At what pressure does the lattice parameter a of NiSi2 (fluorite) come to 5.3015 Å (within 0.0100 Å)? To find out, we ran PBE calculations in GPAW. Runs can only be done at the following settings: 0, 5, 10, 15 and 20 GPa.

Starting at 10 GPa, we get 5.3444 Å. Given that pressure usually shortens the lattice parameters, and with the last value too high, the search moves on to 15 GPa. That run gives 5.3003 Å. This is close enough to the target of 5.3015 Å, which ends the search after two runs.